Here we search for the pressure that gives CuSbSeO (R3m) a volume per atom of 18.4 Å³, with a tolerance of 0.1 Å³, by running PBE+D4 calculations in CP2K. Runs are available at 0, 2, 4 and 8 GPa and at no other settings.

Our starting point is 0 GPa, which gives 18.9 Å³. The value so far is too high. We know that pressure lowers the volume per atom, so the next setting to try is 2 GPa. It gives 18.4 Å³. We are now close enough to the target of 18.4 Å³, and the search is complete after two runs.